Calculations at the PBE level in VASP are used here to find at which strain along [010] under uniaxial stress the mean nearest-neighbour distance of Co2NiRh (Pmm2) equals 2.5228 Å, within 0.0004 Å. At present, the calculations can be carried out at -2.4, -1.2, 0, +1.2 and +2.4 % only.

The first run, at 0 %, gives 2.5177 Å. The value so far is too low. Because stretching a crystal usually moves its atoms apart, the next run uses +1.2 %, which gives 2.5219 Å. Next comes +2.4 %, further along the same direction, because the last step was too small. The result is 2.5230 Å. The search is complete after three runs, since the value meets the tolerance.

The table below lists every run described above, in the order in which it was made.

| strain (%) | mean nearest-neighbour distance (Å) |
|---|---|
| 0 | 2.5177 |
| 1.2 | 2.5219 |
| 2.4 | 2.5230 |